A search among crystals that contain indium for a chosen band gap

The search covered 10 crystals that contain indium, and the aim was a band gap of 1.5 eV, within 0.1 eV. The band gap was obtained for each candidate in turn with PBE+D3 in CP2K. Relaxation of the crystal structures had been carried out earlier, with LDA. For every candidate, the mean atomic mass had been known beforehand. The values are given below.

| candidate | structure | mean atomic mass (u) |
|---|---|---|
| GaInO3 | R32 | 47 |
| AlGaIn2As4 | Pmm2 | 78 |
| MgGaInO4 | R3m | 39 |
| Ga2InSbAs2 | P3m1 | 88 |
| AlGaIn2O6 | R3 | 42 |
| In2SbP | P3m1 | 96 |
| AlInO3 | R3c | 38 |
| AlInO3 | R32 | 38 |
| AlGaIn2P4 | Pmm2 | 56 |
| AlGa6InAs6P2 | Cm | 67 |

For crystals that contain indium, earlier work had found that the band gap tended to be smaller when the mean atomic mass was higher. This served as a guide in choosing candidates. Starting with In2SbP, the calculation gave 0.0 eV. Since the result was too low, the search moved to AlGaIn2P4, a crystal with a lower mean atomic mass of 56 u. Its value was 1.5 eV. With this, the crystal in question had been found, and the search concluded.